Using CP2K 2026.2 and PBE+D3, we sought the share of In replaced by Sn at which the density of In (bcc) comes to 7.063 g/cm³, with a tolerance of 0.010 g/cm³. Runs are available only at 0, 25, 50 and 100 %.

At 25 %, the starting value is 7.037 g/cm³. That is too low, and one run does not show which way to go, so a second run follows at 50 %. It gives 7.111 g/cm³. No available setting reaches 7.063 g/cm³ within tolerance. It lies between the results for the neighbours 25 % and 50 %, of which 25 % is closer, with 7.037 g/cm³. A straight line between them gives about 34 %.